We want to know the biaxial strain in the (0001) plane for which the volume per atom of ZnNi3O4 (R-3m) comes to 8.92 Å³ within 0.01 Å³. Calculations with PBEsol, carried out in VASP, will tell us. Keep in mind that runs are available only at -2, -1, 0, +1 and +2 %, so the answer has to be one of these values.

At 0 %, where we start, the calculation gives 9.00 Å³. Since the value is too high and stretching a crystal usually gives it more volume, there is no need to test settings on the other side. The next run, at -2 %, produces 8.85 Å³. A straight line through the last two runs reaches the target at about -1.1 %. The nearest available setting is -1 %, and it gives 8.92 Å³. That is close enough to the target of 8.92 Å³, and the search stops after three runs.